## Finding the thickness of a film with (100) faces that gives Hf4CuAg (C2/m) the wanted density of states near the Fermi level

Our question is this: which thickness of a film with (100) faces brings the density of states near the Fermi level of Hf4CuAg (C2/m) to 1.206 states/eV per atom, to within 0.070 states/eV per atom? To find out, we run calculations with PBEsol in Quantum ESPRESSO 7.5. We can only run the calculations at the following settings: 5.7, 11.3, 17 and 22.7 Å. Values in between are not available.

The calculation at 11.3 Å comes first and gives 1.575 states/eV per atom. That is too high, and one run alone does not tell us which way to go, so we make a second run at 5.7 Å. It gives 2.412 states/eV per atom.

The last step went the wrong way, so the next run is at 17 Å, on the other side. It gives 1.160 states/eV per atom. This result is within the tolerance, and we are done after three runs.